Calculations with PBE+D3(BJ) in GPAW are used to find out at which strain along [11-20] under uniaxial stress the density of TaWS4 (P-6m2) equals 7.47 g/cm³, within 0.01 g/cm³. Only the following settings are available for runs: -0.8, 0, +0.8 and +1.6 %.

Starting at +0.8 %, we find 7.51 g/cm³.

Because stretching a crystal usually lowers its density, a result that is too high points toward +1.6 %. Running at +1.6 %, we obtain 7.47 g/cm³.

Since this is within the tolerance, the search is finished after two runs.